### Finding the strain along [111] under uniaxial stress that gives Si4Ge3C (P-43m) the volume per atom we want

Our goal here is a volume per atom of 18.26 Å³ for Si4Ge3C (P-43m), within 0.01 Å³. We vary the strain along [111] under uniaxial stress and calculate each setting with PBE in VASP. The runs are limited to -1.5, -1, -0.5 and 0 %, and nothing in between.

We start at 0 % and get 18.44 Å³. Right now we are too high. Here the physics helps: stretching a crystal usually gives it more volume. That points us to -1 %, which gives 18.32 Å³.

We take a linear estimate through the last two runs: about -1.50 %. The nearest available setting, -1.5 %, gives 18.26 Å³. That is within the tolerance, so we stop here after three runs.

The table below lists every run from above, in the order we ran them.

```
strain (%)	volume per atom (Å³)
0	18.44
-1	18.32
-1.5	18.26
```